On the biaxial strain in the (10-10) plane at which Si4Sn (R-3m) attains a set volume per atom

Target: a volume per atom of 24.38 Å³ for Si4Sn (R-3m), within 0.07 Å³, reached by adjusting the biaxial strain in the (10-10) plane. Each run is a GFN1-xTB calculation in tblite. Only the settings -2.4, -1.2, 0, +1.2 and +2.4 % can be used for runs.

The first run is made at 0 %. Result: 23.69 Å³. The value so far is too low. Since stretching a crystal usually gives it more volume, +2.4 % was run next. It gave 24.40 Å³. This is within the tolerance of the target, and the search ends. By interpolation, the exact target of 24.38 Å³ corresponds to about +2.33 %.